Calculations with PBE in VASP 6.6.1 serve to locate the biaxial strain in the (0001) plane at which La3YO6 (R-3) reaches a density of 5.660 g/cm³, within 0.007 g/cm³. Only the settings -3, -2, -1 and 0 % were available for the runs.

Starting at -2 %, the calculation gives 5.750 g/cm³.

With the value too high, the choice of the next setting follows from the fact that stretching a crystal usually lowers its density. It is -1 %, with a result of 5.703 g/cm³.

Drawing a straight line through the last two results puts the target at about -0.1 %. Of the available settings, 0 % is nearest, and it gives 5.658 g/cm³.

Here the target of 5.660 g/cm³ is met within the tolerance, after three runs in total.